Among 11 single layers that contain bromine, we want one whose electron affinity is 4.730 eV, within 0.090 eV. The electron affinity is calculated for each candidate in turn, with LDA in SIESTA. Here is the band gap of each candidate, taken from earlier calculations:

| candidate | band gap (eV) |
|---|---|
| PbBrF | 2.8 |
| ZrBrN | 1.7 |
| LiBrO4 | 3.1 |
| Zn3CdBr8 | 3.6 |
| MnBr2 | 0.9 |
| MgIBr | 3.7 |
| CuBr | 2.0 |
| MoTe4Br | 0.9 |
| CdNi2Br6 | 0.6 |
| ZnGeBr6 | 1.3 |
| Zn3NiBr8 | 0.7 |

Within single layers that contain bromine, the electron affinity is mostly smaller when the band gap is larger, based on earlier results. We lean on that here.

1. The first candidate is Zn3CdBr8, and its electron affinity comes out at 3.340 eV.
2. Below target, so on to CuBr, where the band gap is smaller (2.0 eV). It gives 3.267 eV.
3. CuBr moved us further from the target, contrary to the rule of thumb. So band gap alone does not decide it, and we continue. Since the value is too low, we try CdNi2Br6, which has a smaller band gap of 0.6 eV. Result: 5.414 eV.
4. Above target, so on to ZnGeBr6, where the band gap is larger (1.3 eV). It gives 5.633 eV.
5. The result for ZnGeBr6 goes the opposite way from what the rule of thumb suggests. Clearly more than band gap is at play here. We keep going. Since the value is too high, we try ZrBrN, which has a larger band gap of 1.7 eV. Result: 4.646 eV.

That matches the target of 4.730 eV, and the search ends with this crystal.